Crystals of space group Pm: selection by effective electron mass

A search was made among 9 crystals of space group Pm for an effective electron mass of 0.731 mₑ, within 0.050 mₑ, with each candidate calculated in turn using PBEsol in VASP.

The table below gives the band gap of every candidate, as known from previous calculations.

```
candidate	band gap (eV)
TiSiGeN4	1.86
AlB3N4	2.58
Si7PbC8	0.85
SiC3N4	1.31
GePbTe2	0.58
Mg2ZnCdS2O2	1.23
Zn5HgTe6	0.72
Na2Sb2TeSe3	0.61
TiSi4GeN8	2.04
```

The choice of candidates was guided by earlier results for crystals of space group Pm, in which the effective electron mass was mostly larger where the band gap was larger.

Starting with GePbTe2, the calculation gave 0.160 mₑ.

Being too low, the result led to the choice of SiC3N4, a crystal with a larger band gap of 1.31 eV, which yielded 0.751 mₑ.

This crystal matched the target of 0.731 mₑ, and the search ended after two runs.